Finding the pressure that gives Si8GeC7 (P3m1) a target lattice parameter c

You vary the pressure for Si8GeC7 (P3m1) until its lattice parameter c comes to 22.952 Å within 0.020 Å. The calculations run in VASP with rev-vdW-DF2. For this task, you pick your runs from 0, 1, 2 and 4 GPa and from nothing else.

A first calculation at 0 GPa gives 23.420 Å. So far the result is too high. We know that pressure usually shortens the lattice parameters. This tells us which side to search, and the next run uses 1 GPa, which gives 23.314 Å.

The last two runs, joined by a straight line, suggest about 4.4 GPa. The closest available choice is 4 GPa, and it yields 22.960 Å. The value is within the tolerance, and the search ends after three runs.

Here are all the runs so far, listed in the order in which they were done.

<table>
<tr><th>pressure (GPa)</th><th>c (Å)</th></tr>
<tr><td>0</td><td>23.420</td></tr>
<tr><td>1</td><td>23.314</td></tr>
<tr><td>4</td><td>22.960</td></tr>
</table>